The question is at which biaxial strain in the (001) plane the strain normal to the plane of CsPbI3 (P4/mbm) reaches -0.50 %, within 0.09 %. We answer it with PET-MAD-S 1.6+D3(BJ) calculations in UPET. Only -2, -1, +1 and +2 % are possible settings for a run here.

We start at -2 % and get 0.91 %. The current value is too high, and a crystal that is stretched in a plane usually gets thinner across it. So the next run uses +1 %. The result is -0.44 %. That is inside the tolerance. No further runs are needed.